Here the task is to find the isotropic strain that brings the band gap of KMgF3 (cubic perovskite) to 6.38 eV, with a tolerance of 0.03 eV. The runs are done with PBE in the unnamed code. Keep in mind that the only settings I am able to compute are 0, +0.6, +1.2, +1.8, +2.4 and +3 %.

I begin at +1.8 %, which gives 6.59 eV.

Too high, then. I do not yet know which way to move, so I try +1.2 %, which gives 6.71 eV.

From a straight line through the two latest points I estimate about +2.85 %. So I run at +3 %, the nearest setting available, and find 6.36 eV.

This is close enough to the target of 6.38 eV, and the search ends after three runs.